Which pressure gives NbTe2 (C2/m) a lattice parameter a of 13.893 Å, within 0.020 Å? We answer this with PBE+D3(BJ) calculations in the unnamed code. We treat the settings as a discrete list: 0, 1.5, 3 and 6 GPa. A run at any value outside this list is not possible.

The first run, at 0 GPa, gives 14.393 Å. The value so far is too high. Since pressure usually shortens the lattice parameters, we move to 3 GPa, which gives 14.092 Å.

A linear estimate from the last two runs points to about 5.0 GPa. We run at 6 GPa, the closest setting we have, and get 13.903 Å. This result meets the target within the tolerance, and the search ends.